This entry finds the strain along [010] under uniaxial stress at which the volume per atom of Li2TaNbO6 (C2) reaches 12.046 Å³, within 0.006 Å³. Calculations with WC in SIESTA 5.4.2 supply each value. Only the settings 0, +0.5, +1 and +1.5 % are available for this search.

The first run, at 0 %, gives 11.919 Å³. The current value is too low. It is known that stretching a crystal usually gives it more volume. This points the search to +0.5 %, and the run there gives 11.961 Å³. A linear estimate from the last two runs puts the target near +1.51 %. The run at +1.5 %, the closest setting available, gives 12.046 Å³. With this result inside the tolerance, the search concludes after three runs.

For reference, the table lists each run in the order in which it was performed.

| strain (%) | volume per atom (Å³) |
|---|---|
| 0 | 11.919 |
| 0.5 | 11.961 |
| 1.5 | 12.046 |